# Ni2SiO4 (spinel): finding the biaxial strain in the (111) plane that gives a chosen mean nearest-neighbour distance

For Ni2SiO4 (spinel), the mean nearest-neighbour distance depends on the biaxial strain in the (111) plane. Runs with PBEsol in VASP 6.6.1 are used to find where it equals 1.7600 Å, within 0.0010 Å. The settings open to calculation are -2.4, -1.2, 0, +1.2 and +2.4 %.

The search starts at 0 %, where the value is 1.7747 Å. At this stage the value is too high. Because stretching a crystal usually moves its atoms apart, the search moves to −2.4 %. The result is 1.7603 Å. This meets the target of 1.7600 Å within the tolerance. The search stops after two runs.